# Search for the shear strain between [100] and [010] that yields a target mean nearest-neighbour distance in MnFe2NiB2 (Fmm2)

For MnFe2NiB2 (Fmm2), the shear strain between [100] and [010] yielding a mean nearest-neighbour distance of 2.1515 Å to within 0.0010 Å is sought. PET-OMat-S calculations with UPET are used for this purpose. Only the settings 0, +1.8, +3.6 and +5.4 % were accessible to the calculations.

An initial run at +5.4 % yields 2.1319 Å. The value from the first run at an extreme setting was found to be too low, which left settings on one side only. +3.6 % was taken next and gave 2.1383 Å.

From a straight line through the two most recent results, the target is expected at about -0.1 %. At 0 %, the nearest available setting, 2.1517 Å is obtained. With this value, the target of 2.1515 Å is reached within the tolerance after three runs, and the search was stopped.

The calculations described above are collected below, ordered as they were performed.

```
strain (%)  mean nearest-neighbour distance (Å)
5.4                                      2.1319
3.6                                      2.1383
0                                        2.1517
```